This search looks for the biaxial strain in the (0001) plane that brings the band gap of WMoS4 (P-6m2) to 1.21 eV within 0.02 eV. All runs use HSE06 in PySCF 2.15.1. The crystal structures had been relaxed with PBE+D3(BJ) before these calculations. The available settings were limited to -2, -1, 0, +1 and +2 %.

A first run is made at 0 % and gives 1.33 eV. The result lies above the target. To find out which way to move, the next run is made at -2 %, which gives 1.38 eV.

Reversing direction, the next run is made at +1 % and gives 1.22 eV. That result lies close enough to 1.21 eV, so no further run is needed.